At which pressure does NbN (rock salt) have a Fermi velocity of 8.52 ×10⁵ m/s, within 0.01 ×10⁵ m/s? To find out, we run PBEsol calculations in Quantum ESPRESSO at several settings. Calculations are available only at 0, 1.5, 3 and 4.5 GPa, so the answer has to be chosen from among these settings.

We begin at 0 GPa and obtain 8.45 ×10⁵ m/s. We started at one end of the available settings, and the value there is too low. Only the settings on the opposite side can help, so the next run uses 1.5 GPa and yields 8.48 ×10⁵ m/s.

The linear estimate from the last two runs is about 3.5 GPa, so the next run is at the nearest available setting, 3 GPa. It gives 8.52 ×10⁵ m/s. This is within the tolerance, so the search ends here after three runs.